### Finding the biaxial strain in the (001) plane that gives Sr2LaNbO6 (Pmm2) a chosen in-plane stress

For Sr2LaNbO6 (Pmm2), the in-plane stress should reach -1.82 GPa, give or take 0.30 GPa. The setting varied is the biaxial strain in the (001) plane, and each run uses PET-OMat-S in UPET. Runs are available only at the following settings: -3, -1.5, +1.5 and +3 %.

A first run at +1.5 % yields 1.37 GPa. At this point the value is too high. We know that more stretching needs more tensile stress. Following that, the next choice is -1.5 %, and the result is -1.65 GPa. The result lies within the tolerance, and the search is finished.